It is to be determined at which share of Ni replaced by Co the formation energy of YNi4B (P6/mmm) is -0.52 eV/atom, with a tolerance of 0.01 eV/atom. PBEsol calculations in GPAW 26.7.0 are used for this. For this question, results can be obtained at 0, 25, 50 and 100 % only.

A first run was made at 100 %, giving -0.33 eV/atom. The first run used an extreme setting and gave too high a value. The search can therefore proceed in one direction only, and 50 % is selected next. The result is -0.41 eV/atom. The next run was made further along, at 0 %, because the last step had not gone far enough. It gave -0.51 eV/atom. The tolerance is met, so the search is ended here.

The runs reported so far are collected in the following table, in the order in which they were made.

```
share replaced (%)  formation energy (eV/atom)
100                                      -0.33
50                                       -0.41
0                                        -0.51
```